# Selecting from crystals of space group Cm by their bulk moduli

The search concerns 11 crystals of space group Cm, and the goal is a bulk modulus of 56.3 GPa, within 5.0 GPa. With PBEsol in VASP 6.6.1, the candidates are calculated one at a time. The table that follows lists the mean nearest-neighbour distance of each candidate, taken from earlier calculations.

| candidate | mean nearest-neighbour distance (Å) |
|---|---|
| AlB3As2P2 | 2.05 |
| GaAlN2 | 1.91 |
| ScAl3N4 | 1.91 |
| AlGaIn2Sb4 | 2.70 |
| MgZnCd2S4 | 2.40 |
| Bi3SbTe4Se2 | 2.94 |
| AlGaSbAs | 2.51 |
| Al4Sb3As | 2.57 |
| AlIn2AsP2 | 2.46 |
| GaAgHg2SeS3 | 2.40 |
| Mg4TeS3 | 2.49 |

For crystals of space group Cm, earlier results link a larger mean nearest-neighbour distance to a lower bulk modulus in most cases. The choice of the next candidate follows this rule.

1. Calculated first, AlB3As2P2 has a bulk modulus of 118.5 GPa.
2. Being too high, the value points to a larger mean nearest-neighbour distance. Accordingly, MgZnCd2S4 (2.40 Å) is calculated next, giving 63.3 GPa.
3. The linear estimate from the last two results is a mean nearest-neighbour distance of about 2.44 Å. Closest to this among those left is AlIn2AsP2 at 2.46 Å, giving 68.8 GPa.
4. Contrary to the rule of thumb, AlIn2AsP2 lies further from the target than the previous candidate. The mean nearest-neighbour distance alone does not decide the outcome, and the search goes on. Since the value exceeds the target, the search moves to AlGaSbAs, whose mean nearest-neighbour distance of 2.51 Å is larger. Its result is 59.2 GPa.

With this result inside the tolerance, the search among the crystals stops here.